Searching crystals of four elements for a target minimum direct gap

Using LDA in GPAW 26.7.0, we calculate the minimum direct gap of 12 crystals of four elements one after the other until one of them comes within 0.1 eV of 1.5 eV. The crystal structures had been relaxed with PBE+D3(BJ) before these calculations.

We start from the known mean atomic mass of each candidate, listed here.

<table>
<tr><th>candidate</th><th>mean atomic mass (u)</th></tr>
<tr><td>WMo3Se5S3 (P3m1)</td><td>80.23</td></tr>
<tr><td>TiCdCl2O2 (Pmm2)</td><td>43.86</td></tr>
<tr><td>CaMgH4O4 (C2/m)</td><td>13.24</td></tr>
<tr><td>K2CaH2Cl2 (P4/mmm)</td><td>27.31</td></tr>
<tr><td>ScBiSb2Te6 (Pm)</td><td>126.31</td></tr>
<tr><td>Mo4TeSeS6 (Pm)</td><td>65.23</td></tr>
<tr><td>BiSbTe2Se (R3m)</td><td>132.98</td></tr>
<tr><td>Al2PBrCl2 (P2/m)</td><td>39.29</td></tr>
<tr><td>AgPH2O2 (C2/m)</td><td>28.81</td></tr>
<tr><td>SiGeN2F2 (Cmmm)</td><td>27.79</td></tr>
<tr><td>AgAuCl2O8 (R3m)</td><td>41.98</td></tr>
<tr><td>Cu2SiP2Cl2 (Fmm2)</td><td>41.15</td></tr>
</table>

In crystals of four elements, as earlier results show, the minimum direct gap mostly decreases as the mean atomic mass becomes higher. This served as our guide in the search. For K2CaH2Cl2, the first candidate, the calculated minimum direct gap is 3.2 eV. The result is above the target. We therefore pick WMo3Se5S3, whose mean atomic mass is higher at 80.23 u, and obtain 1.5 eV. This is the crystal we were looking for, so the search ends here.